**Dependence of the lattice parameter c of TaMo (Cmmm) on share of Mo replaced by Mn**

Target: lattice parameter c of TaMo (Cmmm) equal to 4.476 Å (tolerance 0.003 Å). Varied: share of Mo replaced by Mn. Method: PBE, Quantum ESPRESSO 7.5. The data set contains runs at 0, 6.25, 12.5 and 25 % and at no other settings.

Starting value: 4.441 Å at 12.5 %.

Below target, direction unknown. Next run at 0 %: 4.476 Å.

This value meets the target within the tolerance, and the search is finished after two runs.